Runs with LDA in SIESTA are used to find the pressure at which NaLiTa2Ge2O10 (C2) reaches a band gap of 3.36 eV. A deviation of up to 0.01 eV is accepted. Calculations are available only at 0, 2, 4 and 8 GPa.

At 0 GPa, the first run gives 3.28 eV. The first run used an extreme setting. Its value was too low. Only settings on one side remain. The next run uses 4 GPa. It gives 3.36 eV. The tolerance is met. The search took two runs in total.